Finding the biaxial strain in the (0001) plane that gives Si5PbC6 (P3m1) a chosen mean nearest-neighbour distance

At what biaxial strain in the (0001) plane does the mean nearest-neighbour distance of Si5PbC6 (P3m1) reach 1.931 Å, to within 0.001 Å? We answer this with calculations using GFN1-xTB in tblite 0.8.0. Only the settings -3.6, -2.4, -1.2 and 0 % are open to calculation, and no values in between can be tried.

The first run, at -1.2 %, gives 1.937 Å.
So far the value is too high. Physics gives a clear hint here: stretching a crystal usually moves its atoms apart. Following that hint, we move to -3.6 % and obtain 1.924 Å.
A linear estimate from the last two runs puts the target near -2.3 %. The nearest setting we can use is -2.4 %, and it gives 1.931 Å.
We have our answer: -2.4 %, giving 1.931 Å. It took three runs to get there.